The question is at which pressure the lattice parameter b of ReMoN2O2 (Pc) reaches 4.7627 Å, within 0.0030 Å. We answer it with PBE calculations in SIESTA. Any run has to use one of 0, 2, 4 and 6 GPa. Settings in between are not available.

Starting from 0 GPa, we obtain 4.7854 Å.
The current value is too high, and pressure usually shortens the lattice parameters. So the next run uses 4 GPa. The result is 4.7574 Å.
Since 0 GPa and 4 GPa bracket the target, the next run is at 2 GPa, between them: 4.7708 Å.
2 GPa and 4 GPa are neighbouring settings, and the target of 4.7627 Å lies between their results. Neither result is within the tolerance, though. The closer one is 4 GPa, at 4.7574 Å. A straight line between the two results reaches 4.7627 Å at about 3.2 GPa.

For reference, the table collects all runs from above in the order they were carried out.

| pressure (GPa) | b (Å) |
|---|---|
| 0 | 4.7854 |
| 4 | 4.7574 |
| 2 | 4.7708 |